## Which of the crystals of space group R3m that contain oxygen has the effective electron mass we want

The question is which of 13 crystals of space group R3m that contain oxygen reaches an effective electron mass of 0.169 mₑ, give or take 0.010 mₑ. Each candidate gets its own PBE calculation in SIESTA 5.4.2. The geometries come from an earlier relaxation with PBEsol. Let's start from what we have: the minimum direct gap of every candidate, known from earlier calculations.

| candidate | minimum direct gap (eV) |
|---|---|
| InGaZnO4 | 1.4 |
| Zn2Ga2CdO6 | 0.3 |
| Ca3AsPO8 | 4.4 |
| Zn2Al2CdO6 | 0.7 |
| Mg3GaInO6 | 2.3 |
| MgScGaO4 | 3.3 |
| Zn2In2CdO6 | 0.3 |
| Ca3SbPO8 | 3.2 |
| Zn3Ga2O6 | 1.2 |
| Ca3BiPO8 | 1.5 |
| ZrHfSn2O6 | 2.7 |
| ScInCd3O6 | 0.6 |
| Sc2Zn3O6 | 2.2 |

Earlier results for crystals of space group R3m that contain oxygen show that those with a larger minimum direct gap mostly have a larger effective electron mass. We can use that to guide the choice.

First up is Mg3GaInO6: 0.291 mₑ. The value being too high, the search turns to Zn2Al2CdO6, which has a smaller minimum direct gap (0.7 eV). Its calculated value is 0.295 mₑ. So Zn2Al2CdO6 took us further from the target, even though minimum direct gap said otherwise. Minimum direct gap is only a rough guide, and the search continues. Since the result is above the target, we pick Zn2Ga2CdO6 with its smaller minimum direct gap of 0.3 eV. That gives 0.149 mₑ. This is too low. A crystal with a larger minimum direct gap is next. This is ScInCd3O6, with a minimum direct gap of 0.6 eV. It gives 0.168 mₑ. This one meets the target of 0.169 mₑ within the tolerance, which makes it the crystal we were after.